Choosing among crystals that contain cobalt by their densities

Problem: find a crystal among 13 crystals that contain cobalt with a density of 10.20 g/cm³, within 0.20 g/cm³. Method: calculate the density with EAM in LAMMPS, candidate by candidate.

The following table gives the known mean atomic mass for each candidate.

| candidate | structure | mean atomic mass (u) |
|---|---|---|
| Co2Cu3 | Immm | 61.70 |
| Co2Ni9Pt | P4/mmm | 70.10 |
| Co3Ni3Cu2 | P-4m2 | 60.00 |
| Co3Pd | Fm-3m | 70.80 |
| Fe4Co5Ni | Cmmm | 57.67 |
| FeCoNi4Pt3 | Cm | 103.87 |
| Co2CuPt | Pmmm | 94.12 |
| Co5Cu3 | P-6m2 | 60.66 |
| Co6NiPt | P-6m2 | 75.92 |
| CoNiPd | I4mm | 74.68 |
| FeCoPt2 | Pmmm | 126.23 |
| FeCoNi | Pmc2_1 | 57.82 |
| CoCu2 | CdI2 type | 62.01 |

Among crystals that contain cobalt, a higher mean atomic mass mostly goes with a higher density, according to earlier results. We use this to choose the next candidate.

Our first choice is Fe4Co5Ni, and its density is 8.47 g/cm³.

The value falls short of the target, which points to a crystal with a higher mean atomic mass. CoNiPd has 74.68 u, and its calculation gives 9.94 g/cm³.

From a straight line through the two latest results, we expect the target near a mean atomic mass of 77.69 u. The nearest remaining candidate is Co6NiPt, with 75.92 u, which gives 11.11 g/cm³.

The search therefore ends without a match. Taken together, the results so far and the rule that guided the search place the mean atomic mass of the wanted crystal between 74.68 u and 75.92 u, yet none of the untried candidates falls in that range. The nearest value came from CoNiPd, at 9.94 g/cm³. This conclusion rests on three runs.